Which of 11 crystals of space group Pm has a minimum direct gap of 0.920 eV, within 0.100 eV? I calculated the minimum direct gap for one candidate at a time, using HSE06@PBE in GPAW. These values rest on structures relaxed with rev-vdW-DF2.

The candidates and their known mean atomic masses are as follows.

```
candidate    mean atomic mass (u)
Mo4Te3Se5                      97
PtSnSe3S                       97
W2Mo2Te7S                     124
Ge5Sn3Se5S3                    76
WSiAs2O8                       41
SiAs2TeO8                      36
MoSiAs2O8                      33
Mo4TeSe4S3                     77
CdSnO2                         66
AlBN2                          16
Ge4TeSe3                       82
```

For crystals of space group Pm, earlier results show a smaller minimum direct gap mostly in those with a higher mean atomic mass. The search follows this.

For MoSiAs2O8, the first candidate, the result is 3.238 eV. That is too high, so the next candidate has a higher mean atomic mass: PtSnSe3S, at 97 u. It gives 0.924 eV. PtSnSe3S meets the target with 0.924 eV, after two runs.